At what pressure does the mean nearest-neighbour distance of Sr2AlSbO6 (Fm-3m) come to 2.0639 Å, give or take 0.0040 Å? This search answers the question with PBE calculations run in VASP. Runs are available at 0, 5, 10, 15 and 20 GPa and at no other settings.

The first run, at 15 GPa, gives 2.0472 Å.

The value obtained so far is too low. Since pressure usually brings the atoms closer together, the next run uses 5 GPa, which gives 2.0855 Å.

At 10 GPa, the available setting closest to the linear estimate of 10.6 GPa from the last two runs, the result is 2.0652 Å.

That is within the tolerance, and the search stops here, after three runs in total.